The task is to find the strain along [110] under uniaxial stress at which LiLaAg2 (P4/mmm) has a uniaxial stress of −0.427 GPa, within 0.050 GPa. Calculations with PW91, run in SIESTA, provide the answer. The available runs cover -1.6, -0.8, +0.8 and +1.6 % and nothing in between.

The first run, at +0.8 %, gives 0.249 GPa.
The value so far is too high. Since more stretching needs more tensile stress, the next setting to try is −0.8 %, which gives −0.197 GPa.
A linear estimate based on the last two runs lands at about −1.63 %, so the next run uses −1.6 %, the nearest available setting. It gives −0.430 GPa.
The value meets the target of −0.427 GPa within the tolerance. The search is complete after three runs.

Here are all the runs from this search, in the order they were carried out.

| strain (%) | uniaxial stress (GPa) |
|---|---|
| 0.8 | 0.249 |
| −0.8 | −0.197 |
| −1.6 | −0.430 |